For BaSrZr2O6 (P4/mmm), the question was at which biaxial strain in the (110) plane its density would equal 5.69 g/cm³, within 0.01 g/cm³. It was answered with MACE-MPA-0+D3(BJ) calculations run in MACE 0.3.16. Runs were possible only at -2.4, -1.6, -0.8 and 0 %.

A first run was made at 0 %, giving 5.63 g/cm³. The value so far was too low. Since stretching a crystal usually lowers its density, the next run used -1.6 %, which gave 5.74 g/cm³.

A straight line through the last two runs reached the target at about -0.87 %. The nearest available setting was -0.8 %, which gave 5.69 g/cm³. That value was close enough to 5.69 g/cm³, and the search stopped there, having taken three runs.